For CoNiGe2 (Pmc2_1), we look for the biaxial strain in the (100) plane that brings the density to 8.047 g/cm³, within 0.005 g/cm³. Each run uses PBE in the unnamed plane-wave code. The settings we can actually compute are -2, -1, 0, +1 and +2 %, and that is the full list.

At -1 %, our first calculation gives 8.137 g/cm³. Right now we are too high. Here the physics helps: stretching a crystal usually lowers its density. That points us to 0 %, which gives 8.087 g/cm³. We take a linear estimate through the last two runs: about +0.8 %. The nearest available setting, +1 %, gives 8.056 g/cm³. The last step helps but doesn't reach the target, so we continue to +2 %. That gives 8.033 g/cm³. We end up stuck between +1 % and +2 %. They are neighbours, and 8.047 g/cm³ lies between their results, yet neither is within the tolerance. +1 % comes closest with 8.056 g/cm³. A straight line between the two puts the target at roughly +1.4 %.

Here are all the runs we just went through, in the order we made them.

| strain (%) | density (g/cm³) |
|---|---|
| -1 | 8.137 |
| 0 | 8.087 |
| 1 | 8.056 |
| 2 | 8.033 |